We have 16 sheets that contain niobium. We want one with a work function of 7.02 eV, give or take 0.05 eV. Each candidate is calculated in turn, using PBE+D3(BJ) in the unnamed code.

Before we start, here is the mean nearest-neighbour distance of each candidate, taken from earlier calculations.

```
candidate             form  mean nearest-neighbour distance (Å)
NbSnSe2S2     single layer                                 2.53
NbWSe4            3 layers                                 2.55
ZrHf2Nb2S10       2 layers                                 2.50
NbSeS             2 layers                                 2.51
NbSbS4            3 layers                                 2.48
NbSnS4            3 layers                                 2.48
NbO2              2 layers                                 2.08
ScNb2InSe4S4  single layer                                 2.50
NbFeSe4       single layer                                 2.44
NbMoSe4           3 layers                                 2.55
NbSe2         single layer                                 2.60
NbWS4             4 layers                                 2.42
NbCoTe2       single layer                                 2.54
NbVSnS6           2 layers                                 2.43
NbWMo2S8      single layer                                 2.41
NbWTe4            4 layers                                 2.73
```

Here a rule from sheets that contain niobium helps. As the mean nearest-neighbour distance goes up, the work function mostly goes down in these crystals. We choose accordingly.

Candidate one is NbMoSe4, with a result of 5.53 eV. Since the value is too low, a crystal with a smaller mean nearest-neighbour distance is chosen next. This is NbO2, with 2.08 Å, and it gives 7.05 eV. We have found the crystal we were looking for. The search is over.